Target: density of states near the Fermi level of TiSi2 (Cmcm) equal to 0.57 states/eV per atom (tolerance 0.01 states/eV per atom). Varied: thickness of a film with (100) faces. Method: r2SCAN, VASP. Crystal structures were relaxed with PBE before these calculations. Calculations are available only at 3.5, 5.3, 7.1 and 8.9 Å.

A first calculation at 8.9 Å gives 0.54 states/eV per atom. 5.3 Å is run second. The first run used an extreme setting and gave too low a value, which leaves only settings on one side. The value for 5.3 Å is 0.84 states/eV per atom. The target lies between the results at 5.3 Å and 8.9 Å. The next run, at 7.1 Å, gives 0.57 states/eV per atom. This is within the tolerance, and the search ends.